### Strain along [010] under uniaxial stress as a means of fixing the volume per atom of CsLaZr2O6 (Amm2)

The question is at which strain along [010] under uniaxial stress the volume per atom of CsLaZr2O6 (Amm2) comes to 14.814 Å³ to within 0.010 Å³. It is answered by calculations with PBE in the unnamed code. Calculations can be carried out at the following settings only: -3, -2, -1 and 0 %.

At -1 % the first result is 14.895 Å³. The current result is too high. It is known that stretching a crystal usually gives it more volume, so the search moves to -2 %, where the value is 14.820 Å³. With this result inside the tolerance, the search is concluded.